I want to find, among 12 crystals that contain sulfur, one with a minimum direct gap of 1.4 eV within 0.1 eV. Each candidate is calculated separately with G0W0@r2SCAN in VASP 6.6.1. Before these calculations, I relaxed the crystal structures with HSE06+D3.

I use the known mean atomic mass of the candidates, given in the following table.

| candidate | structure | mean atomic mass (u) |
|---|---|---|
| HgS | P3_221 | 116 |
| Bi2Te2S | R-3m | 141 |
| HC5SIO | P2_1/c | 26 |
| Mo4Se7S | R3m | 81 |
| H12C11S | P-1 | 7 |
| H2C4SN | P2_1/c | 12 |
| V2Pd3S8 | P-3m1 | 52 |
| SO2 | Aea2 | 21 |
| W2TeSe2S | P3m1 | 114 |
| Sn4TeS7 | P3m1 | 69 |
| SbS2 | C2/m | 62 |
| SnS2 | P6_3mc | 61 |

I choose using a trend from earlier results for crystals that contain sulfur: where the mean atomic mass is higher, the minimum direct gap is mostly smaller.

I begin with HC5SIO and get a minimum direct gap of 3.3 eV. Too high. I move to a higher mean atomic mass and choose Sn4TeS7 (69 u), which gives 1.8 eV. A linear estimate from the last two results gives a mean atomic mass of about 80 u. The closest remaining candidate is Mo4Se7S (81 u), which yields 1.8 eV. The result is above the target. Next I try W2TeSe2S, whose mean atomic mass is higher (114 u), and obtain 1.4 eV. This crystal meets the requirement, and the search ends.